Finding a crystal of a chosen formation energy among crystals of four elements

The 13 candidates are crystals of four elements, and the aim is a formation energy of -2.23 eV/atom within 0.10 eV/atom. Calculations use PBE in CP2K 2026.2, one candidate per run. Known volume per atom of the candidates, from previous calculations:

\begin{tabular}{lrr}
\hline
candidate & structure & volume per atom (Å³) \\
\hline
ZrTiSn2O8 & I-4 & 11.6 \\
K2LaYTe4 & C2/m & 38.0 \\
CaTiTeO2 & P4/mmm & 18.4 \\
NiPd2MoGe2 & P-4m2 & 15.3 \\
Y3Sc2InN6 & Cm & 13.5 \\
Ca2ZrTiO6 & P4/mmm & 13.1 \\
Ca2ScVO6 & P2\_1/c & 11.9 \\
Ti2Si3Sn2C3 & R3m & 15.9 \\
Cd4TeSeS2 & Pm & 29.8 \\
Sr3HfMoO7 & I4mm & 14.4 \\
Ba2TaRuO6 & P4/mmm & 13.8 \\
K2AlAgCl6 & Fm-3m & 26.3 \\
BaTaSbO6 & F-43m & 14.4 \\
\hline
\end{tabular}

Previous results for crystals of four elements indicate that a larger volume per atom mostly comes with a higher formation energy. Candidates were chosen with this in mind. First candidate: K2LaYTe4. Result: -1.47 eV/atom. Too high. Next comes Cd4TeSeS2, whose volume per atom is smaller (29.8 Å³). Result: -0.57 eV/atom. The result for Cd4TeSeS2 moved away from the target, against the rule of thumb. So the volume per atom is not all that counts. The search continues. To bring the result down, CaTiTeO2 is calculated next, with a smaller volume per atom of 18.4 Å³. It gives -1.91 eV/atom. A linear estimate from the last two results places the target near a volume per atom of 15.7 Å³. The closest remaining candidate, Ti2Si3Sn2C3 at 15.9 Å³, gives 0.35 eV/atom. For Ti2Si3Sn2C3, the result went the wrong way, contrary to expectation from the volume per atom. Other factors evidently play a part. The search is continued. To bring the result down, ZrTiSn2O8 is calculated next, with a smaller volume per atom of 11.6 Å³. It gives -2.21 eV/atom. This crystal meets the target. The search was completed in five runs.